We sought the biaxial strain in the (0001) plane at which NbWMo2S8 (P3m1) had a volume per atom of 18.048 Å³, within 0.030 Å³, and answered the question with PBE+D3(BJ) in VASP 6.6.1. Calculations could be performed at 0, +0.75, +1.5 and +2.25 %, and at these settings alone.

Starting at 0 %, the calculation gave 17.598 Å³. The value obtained so far was too low. Since stretching a crystal usually gives it more volume, the next run used +0.75 %, which gave 17.825 Å³.

By a linear estimate through the last two points, the target lay at about +1.49 %. At +1.5 %, the nearest setting that could be used, the result was 18.051 Å³. With 18.051 Å³ at +1.5 %, the target was met, and no further runs were needed. The search had taken three runs.